Biaxial strain in the (100) plane and the density of W2MoSnTe4Se4 (Cm)

The task is to find the biaxial strain in the (100) plane at which the density of W2MoSnTe4Se4 (Cm) reaches 7.697 g/cm³, within 0.020 g/cm³. rev-vdW-DF2 calculations in VASP 6.6.1 provide the answer. The available runs cover -1, 0, +1 and +2 % and no settings in between.

Starting at 0 %, the result is 7.890 g/cm³. The current result is too high, and stretching a crystal usually lowers its density. The search therefore tries +1 % next and obtains 7.793 g/cm³.

The straight line through the two latest runs hits the target at about +2.0 %. We take +2 %, the nearest setting, and obtain 7.688 g/cm³. That result meets the tolerance, and the search ends after three runs.

The runs described above appear below in chronological order.

```
strain (%),density (g/cm³)
0,7.890
1,7.793
2,7.688
```